The task is to find the strain along [100] under uniaxial stress at which ZrTi3Si4 (Pm) has a density of 4.755 g/cm³, give or take 0.004 g/cm³. We use PET-OMAD-S in UPET 0.3.1 and try one setting after another. Only -3.6, -2.4, -1.2 and 0 % are available as settings for the runs, and any answer must be chosen from among them.

A first run at 0 % gives us 4.724 g/cm³. Because the current value is too low, we need to push it the other way. Here a basic physical fact helps: stretching a crystal usually lowers its density. Following it, we choose -1.2 % and obtain 4.755 g/cm³. The result lies within the tolerance, which means the search is finished. Reaching 4.755 g/cm³ took two runs.